Finding the biaxial strain in the (11-20) plane that gives NaCNO (R3m) a chosen mean nearest-neighbour distance

We want the biaxial strain in the (11-20) plane that brings the mean nearest-neighbour distance of NaCNO (R3m) to 1.4971 Å. A deviation of up to 0.0006 Å is accepted. The runs use r2SCAN, in VASP. Calculations can be run at -2, -1, 0, +1 and +2 %, and at no other setting.

We start at 0 %. The result is 1.5040 Å. The current value is too high. It is known that stretching a crystal usually moves its atoms apart. This points towards -2 %, which gives 1.4969 Å. This is within the tolerance, so the search ends. If the runs are interpolated, exactly 1.4971 Å falls at about -1.94 %.